Using PBE in SIESTA 5.4.2, I searched for the share of Li replaced by Na at which LiC (Immm) has a volume per atom of 16.0 Å³, with a tolerance of 0.2 Å³. For this part of the report, the only settings that could be modelled were 0, 25, 50, 75 and 100 %.

Starting at 0 % gives a value of 11.9 Å³.

The first run used the setting at one end of the available range, and the value it gave was too low. This meant that only the settings on one side of it were left to try, so the next run used 25 %, which gave 13.6 Å³.

The last two runs, joined by a straight line, point to about 60 %. At 50 %, the closest setting to that, the value is 15.5 Å³.

This is closer but still short of the target, so I moved further in the same direction to 100 %, which gives 17.9 Å³.

With the target between the results for 50 % and 100 %, a run at 75 % was the obvious next step. It gives 16.7 Å³.

The search found no setting within the tolerance. The results for 50 % and 75 %, which are neighbours, lie on either side of the target of 16.0 Å³. Of these, 50 % is closer, with 15.5 Å³. By linear interpolation, the target would be reached at about 60 %.